How the lattice parameter c of GeO2 (Pbcn) depends on share of Ge replaced by Si: status of the search

I am looking for the share of Ge replaced by Si at which the lattice parameter c of GeO2 (Pbcn) comes to 4.708 Å (within 0.010 Å), using r2SCAN in VASP 6.6.1. For this question I am limited to the settings 0, 25, 50, 75 and 100 %, and I cannot place runs between them.

I started at 75 %, which gives 4.560 Å.

The value is below the target, and with a single point I cannot tell which way to move. I tried 25 % next and got 4.705 Å. That is close enough to the target of 4.708 Å, and the search ends here.